From a set of 8 crystals that contain phosphorus, a crystal with an effective electron mass of 0.481 mₑ is sought, with a tolerance of 0.010 mₑ. The effective electron mass is computed for one candidate at a time using PBEsol+D3(BJ) in GPAW. Values of the band gap from earlier calculations are available for each candidate and are shown in the table below.

```
candidate	structure	band gap (eV)
CsBa2PBr2	P-6m2	1.123
Al3AsP2	P3m1	1.165
B4PN3	P-6m2	0.410
CsBa2PCl2	P-6m2	1.196
CsBa2PI2	P-6m2	1.059
LiZnP	half-Heusler	1.072
Al2GaIn3As3P3	Cm	0.628
Mg3P2	P-3m1	1.049
```

Earlier results for crystals that contain phosphorus show that those with a larger band gap mostly have a larger effective electron mass. This relation is used to guide the choice of candidates. The search begins with B4PN3. Its effective electron mass is calculated to be 0.092 mₑ. Since the result falls short of the target, the next candidate should have a larger band gap. CsBa2PCl2, at 1.196 eV, is selected and yields 0.485 mₑ. This crystal is therefore the one sought, and the search ends after two runs.